This search goes through 11 crystals that contain molybdenum to find one with a shear modulus of 103.08 GPa, within 4.00 GPa. Candidates are calculated one by one with PET-OMat-S, using UPET. The following table gives the volume per atom of the candidates, taken from earlier calculations.

```
candidate	structure	volume per atom (Å³)
TaCo3Ni3Mo	Pm	11.9
Cu3Mo2	P4/nmm	13.4
Ta2Co9Mo	R-3m	11.8
Ta2NbWMo2C3N3	Cm	10.6
TiMoN	P3m1	12.3
MoSi	CsCl type	14.1
CoMo3	Pm-3n	14.5
ZrMoN2	P-3m1	11.2
Ti3Ru2Mo	P4/mmm	15.0
Ti3Mo2N5	R-3m	9.8
TaMo5N6	P-6m2	10.3
```

For crystals that contain molybdenum, earlier results give a useful rule: when the volume per atom is larger, the shear modulus is mostly lower. The choice below follows this rule.

We start with Ta2NbWMo2C3N3, which gives 163.45 GPa.

To lower the result, we choose a larger volume per atom. The candidate Cu3Mo2 (13.4 Å³) gives 22.47 GPa.

Linear estimate: a volume per atom of about 11.8 Å³. Nearest candidate left: Ta2Co9Mo, with 11.8 Å³. Result: 117.14 GPa.

From the last two results, a straight line points to a volume per atom near 12.0 Å³. TaCo3Ni3Mo is nearest among those left, with 11.9 Å³, and gives 107.78 GPa.

The result is above the target. The next choice is a crystal with a larger volume per atom: TiMoN, at 12.3 Å³. It gives 102.98 GPa.

This matches the target of 103.08 GPa within the tolerance, so this crystal is the one we are looking for.